## Locating the strain along [010] under uniaxial stress at which Bi2SeO5 (Aem2) attains a given volume per atom

We seek the strain along [010] under uniaxial stress at which the volume per atom of Bi2SeO5 (Aem2) equals 15.683 Å³ to within 0.005 Å³. The calculations use r2SCAN+rVV10 as implemented in the unnamed code. Runs are limited to -1.5, -1, -0.5 and 0 %, and no intermediate settings are available.

The first run, at 0 %, gives 15.738 Å³. So far the value is too high. It is known that stretching a crystal usually gives it more volume. The search therefore moves to −0.5 %, which gives 15.713 Å³. From the last two runs, a linear estimate puts the target at roughly −1.10 %. The run at −1 %, the nearest available setting, gives 15.680 Å³. With 15.680 Å³ at −1 %, the target is reached, and the search stops after three runs.